Finding the pressure for a target minimum direct gap in Si3Ge3N8 (Cc)

At which pressure does the minimum direct gap of Si3Ge3N8 (Cc) come to 4.62 eV? The answer is found by calculations with r2SCAN+D3(BJ) in GPAW. A deviation of up to 0.04 eV is accepted. The structures used here come from a prior relaxation with r2SCAN. Calculations are restricted to the settings 0, 5, 10 and 20 GPa.

At 0 GPa, the first run gives 4.17 eV.

With 5 GPa, the second run gives 4.40 eV. It is chosen because the first run, made at the end of the range, gave a value that is too low. Only one side of the range was left to search.

Fitting a straight line to the last two runs gives an estimate of 9.8 GPa. The run is made at 10 GPa, the nearest available setting. The result is 4.60 eV.

This meets the tolerance. The workflow ends the search.